The question is which of 9 crystals that contain copper has a maximum atomic spin moment of 1.47 μB, within 0.05 μB. I calculate the maximum atomic spin moment for one candidate at a time with PW91 in GPAW. The crystal structures were relaxed beforehand with PBEsol. The table below lists the density of states near the Fermi level of each candidate, taken from earlier calculations.

```
candidate          DOS within 0.2 eV of the Fermi level (states/eV per atom)
CoCu2Sn (P4mm)                                                           0.6
AlCoCu2 (P4mm)                                                           0.5
CoCu (WC type)                                                           1.0
CoCu5AgPt (Pmm2)                                                         0.7
ZnCd2CuO4 (P3m1)                                                         0.4
CoCu (CsCl type)                                                         0.8
CoCuAg2 (Heusler)                                                        1.5
CoCu (R-3m)                                                              0.9
Al2CoCu (P4/mmm)                                                         0.4
```

I guide the choice by a trend seen in earlier results for crystals that contain copper: those with a higher density of states near the Fermi level mostly have a larger maximum atomic spin moment.

The first candidate is AlCoCu2, which gives 0.25 μB. Since the result falls short of the target, I choose CoCu (WC type), with a higher density of states near the Fermi level of 1.0 states/eV per atom. It yields 1.55 μB. A straight line through the last two results puts the target at a density of states near the Fermi level of about 1.0 states/eV per atom. Among the remaining candidates, CoCu (R-3m) comes nearest (0.9 states/eV per atom). It gives 1.56 μB. The result for CoCu (R-3m) moved away from the target, against the rule of thumb. The density of states near the Fermi level is clearly not all that counts. I continue the search. Since the result exceeds the target, I choose CoCu5AgPt, with a lower density of states near the Fermi level of 0.7 states/eV per atom. It yields 1.44 μB. The result is close enough to 1.47 μB, so this crystal is my answer.